Calculations with PBE in Quantum ESPRESSO 7.5 are used to find the strain along [0001] under uniaxial stress at which the mean nearest-neighbour distance of Zr3Si5C8 (P3m1) equals 1.961 Å within 0.002 Å. The choice is limited to -1, 0, +1 and +2 %, since calculations are possible at these settings and at no others.

First, 0 %: the run gives 1.955 Å.

It is known that stretching a crystal usually moves its atoms apart. Because the current value is too low, the next run used +1 % and obtained 1.964 Å. No available setting meets the tolerance. The target of 1.961 Å falls between the results of the adjacent settings 0 % and +1 %, with +1 % the closer at 1.964 Å. By linear interpolation the target would be reached at about +0.7 %.